**Tuning the density of OsB2 (Pmmn) by biaxial strain in the (010) plane**

The question is at which biaxial strain in the (010) plane the density of OsB2 (Pmmn) reaches 12.729 g/cm³, within 0.030 g/cm³. Calculations with PBEsol in the unnamed plane-wave code answer it. Each run must use one of the settings -1.2, 0, +1.2 and +2.4 %.

At 0 % the result is 12.954 g/cm³. It is known that stretching a crystal usually lowers its density. The value reached so far is too high. The next run therefore uses +2.4 %. Its result is 12.546 g/cm³. A straight line through the two latest points reaches the target at roughly +1.3 %. The setting +1.2 % comes closest. The run there gives 12.750 g/cm³. This value counts as a match for the target of 12.729 g/cm³. The search ends here.